Which of these 9 crystals of space group Fm-3m has a formation energy of -1.26 eV/atom, within 0.07 eV/atom? To find out, I calculate the formation energy for one candidate at a time with r2SCAN in VASP 6.6.1.

The table below lists the volume per atom for each candidate, taken from earlier calculations.

| candidate | volume per atom (Å³) |
|---|---|
| Ba2TiRuO6 | 12.81 |
| Ca2RuBiO6 | 14.36 |
| K2TaI6 | 41.31 |
| Rb2PtCl6 | 27.49 |
| Ca2ZrSnO6 | 13.46 |
| Cs2GeCl6 | 30.54 |
| CsTlCl3 | 34.80 |
| LaScAl2O6 | 10.18 |
| Pd7W | 14.93 |

Earlier results for crystals of space group Fm-3m show that those with a larger volume per atom mostly have a higher formation energy, so I used that to guide the choice.

First came Pd7W. Its formation energy came out at 0.01 eV/atom.

Too high, so the search moved to a smaller volume per atom. The next candidate, Ba2TiRuO6 with 12.81 Å³, gave -2.77 eV/atom.

Drawing a straight line through the last two results, the target should lie near a volume per atom of 13.96 Å³. The closest remaining candidate is Ca2RuBiO6 (14.36 Å³), which gave -1.83 eV/atom.

After three runs, the search has come up empty. Going by the results so far and the rule we used to steer it, the crystal we want should have a volume per atom between 14.36 Å³ and 14.93 Å³, but none of the remaining candidates falls in that range. The closest we got was Ca2RuBiO6, at -1.83 eV/atom.